# Finding the share of Na replaced by Li that gives NaCl (rock salt) a chosen band gap

The question for NaCl (rock salt) is at which share of Na replaced by Li its band gap reaches 5.23 eV, within 0.06 eV. We answer it with PBEsol calculations in GPAW 26.7.0. The calculations can only be run at the following settings: 0, 25, 50, 75 and 100 %.

Our first run is at 50 %. It gives 5.47 eV. Too high, then. To learn which way to go, a second run is made at 25 %, and it gives 5.23 eV. This result is close enough to the target of 5.23 eV, and the search stops after two runs.